NbWSe2S2 (single layer): finding the biaxial strain in its plane that gives a wanted film height

At what biaxial strain in its plane does the film height of NbWSe2S2 (single layer) reach 3.16 Å, within 0.01 Å? Calculations with CHGNet 0.3.0 in the chgnet package were used to find out. Bear in mind that we can only look at 0, +1.5, +3 and +4.5 %, since those are the settings for which runs can be done here.

At 0 %, the starting point, the result is 3.28 Å. The first run sat at one end of the available settings and its value came out too high. That leaves only the settings on one side, so the next run uses +1.5 %, which gives 3.24 Å. A straight-line estimate through the last two runs lands at about +4.5 %. Since +4.5 % is the nearest available setting, that was run next, giving 3.16 Å. That meets the target within the tolerance, which ends the search after three runs.